For ScInN2 (P3m1), we search for the biaxial strain in the (0001) plane that gives a density of 5.281 g/cm³, with a tolerance of 0.005 g/cm³. The calculations use PBEsol in Quantum ESPRESSO. Runs can only be done at the following settings: -1.5, -0.75, 0, +0.75 and +1.5 %.

We start at 0 % and get 5.305 g/cm³. The result so far is too high. Since stretching a crystal usually lowers its density, the next run uses +0.75 %, which gives 5.282 g/cm³. This is within the tolerance of the target, so the search stops here.